# Finding the share of Hf replaced by Al at which HfB2 (P6/mmm) has the desired lattice parameter a

The question is at which share of Hf replaced by Al the lattice parameter a of HfB2 (P6/mmm) reaches 3.09 Å, within 0.01 Å. I answered it with PET-OMAD-S calculations in UPET. We can run the calculations at 0, 25, 50, 75 and 100 % and at no other setting.

A first calculation at 0 % returns 3.13 Å.

The first result, taken at the outermost setting, exceeded the target. The search can only move one way from there, so 25 % followed, giving 3.09 Å.

That meets the target within the tolerance, and the search ends there.